Here we search among 14 crystals of two elements for a quasiparticle mass enhancement of 4.17. A result within 0.09 counts as a match. We calculate the candidates one after another with PBEsol+DMFT in w2dynamics. The crystal structures used here were relaxed beforehand with a different method, r2SCAN. The DMFT results are for the paramagnetic state at 600 K.

For each candidate, the maximum lasting d-shell moment is already known from earlier calculations. The table that follows lists them.

| candidate | max. lasting moment of a d shell (μB) |
|---|---|
| TiSe2 (I4_1/amd) | 0.065 |
| Mo2O3 (R-3c) | 0.000 |
| TaPd8 (I4/mmm) | 0.027 |
| V7Ru (I4/mmm) | 0.337 |
| Ni2Rh7 (P-31m) | 0.245 |
| CoCu8 (I4/mmm) | 1.261 |
| Fe7Ni (Fm-3m) | 1.785 |
| Nb4O5 (P4_2/nmc) | 0.090 |
| V2In (I4/mmm) | 0.287 |
| FeSi2 (fluorite) | 0.289 |
| VPt8 (I4/mmm) | 0.318 |
| Ti3Mo2 (R-3m) | 0.168 |
| Al3Co (P6_3/mmc) | 0.035 |
| MnGa4 (Im-3m) | 0.684 |

Let us use what is already known about crystals of two elements. For these crystals, earlier results show that a larger maximum lasting d-shell moment mostly comes with a larger quasiparticle mass enhancement, and this helps us decide which candidate to try.

We begin the search with TaPd8. The result is 1.05.

Since the value is too low, a crystal with a larger maximum lasting d-shell moment is chosen next. This is Fe7Ni, with 1.785 μB, and it gives 4.20.

This matches the target of 4.17, so this crystal is the one we were looking for. The search took two runs.